It is to be found which of 13 crystals of space group Pm-3m reaches a maximum zone-centre phonon frequency without LO shift of 323 cm⁻¹ to within 10 cm⁻¹. For this, PET-MAD-S 1.6 calculations in UPET are run on one candidate at a time.

Values of volume per atom from earlier calculations are given below for each candidate.

| candidate | volume per atom (Å³) |
|---|---|
| Sc3SnB | 20.04 |
| Ta3NbC4 | 11.14 |
| Y4PSe3 | 23.62 |
| BaB6 | 11.12 |
| Ti4C3N | 10.05 |
| Ca3GeO | 20.83 |
| Ca3SiO | 20.66 |
| Ca3PbO | 22.71 |
| La3ScC | 29.35 |
| Ca3SnO | 22.41 |
| YSc3N | 19.85 |
| Y3TlP4 | 23.27 |
| BaSr3F8 | 17.08 |

Earlier results for crystals of space group Pm-3m show that those with a larger volume per atom mostly have a lower maximum zone-centre phonon frequency without LO shift. This trend is used to guide the choice of candidates. A first calculation was made for BaB6, giving 984 cm⁻¹. The last result lies above the target, which points to a crystal with a larger volume per atom. La3ScC, at 29.35 Å³, produces 171 cm⁻¹. Since the result was too low, Y4PSe3 was chosen next for its smaller volume per atom of 23.62 Å³. A value of 238 cm⁻¹ was obtained. Drawing a straight line through the last two results gives a volume per atom of about 16.35 Å³ for the target. Among those left, BaSr3F8 (17.08 Å³) is nearest, and it yielded 354 cm⁻¹. From a straight line through the last two points, the target is expected at a volume per atom of about 18.83 Å³. The run was made for YSc3N, whose volume per atom of 19.85 Å³ is closest, giving 326 cm⁻¹. The target of 323 cm⁻¹ is met by this crystal, so the search is ended here.